This section finds the strain along [11-20] under uniaxial stress at which the volume per atom of GeSb2S4 (R3m) comes to 23.431 Å³, within 0.020 Å³, using calculations with rev-vdW-DF2 in VASP. Calculations are available only at 0, +1.5, +3 and +4.5 %.

The calculation at +1.5 %, the first in the series, gives 23.323 Å³.

The value found up to this point is too low. Stretching a crystal usually gives it more volume, so the search moves to +3 %, where the result is 23.428 Å³.

The target is reached within the tolerance, and the search finishes here.